The task: find, among 11 crystals that contain sodium, a crystal whose mean nearest-neighbour distance comes within 0.040 Å of 1.726 Å. GPAW 26.7.0 computes one candidate after the other with PBEsol.

The mean atomic mass of every candidate is already known, as the table below lists.

```
candidate	structure	mean atomic mass (u)
Na4BN2Cl	P4/mmm	20.78
NaGaSe2	I4/mcm	62.66
CsNa2Bi	Heusler	96.97
Na3P	Fm-3m	24.99
NaSnN	P6_3mc	51.90
Na2BrF	P4/mmm	36.22
NaAlSi2O6	C2/c	20.21
Na6BiSbO8	P2	37.29
NaInSe2	R-3m	73.94
Na2LiTe3	Cmcm	72.62
Na3TlF6	Fm-3m	38.73
```

Earlier data on crystals that contain sodium suggest that the mean atomic mass and the mean nearest-neighbour distance rise together: a higher mean atomic mass mostly comes with a larger mean nearest-neighbour distance. The choice of candidates follows this.

NaSnN goes first, with a mean nearest-neighbour distance of 2.292 Å.

To bring the value down, we try Na3P, with a mean atomic mass of 24.99 u, which is lower. It returns 2.999 Å.

Against expectation, Na3P takes the result further from the target. The mean atomic mass clearly does not settle everything, and the search goes on. Since the value lies above the target, we choose NaAlSi2O6 for its lower mean atomic mass, 20.21 u. Its result is 1.729 Å.

With that, the search finds its crystal and ends.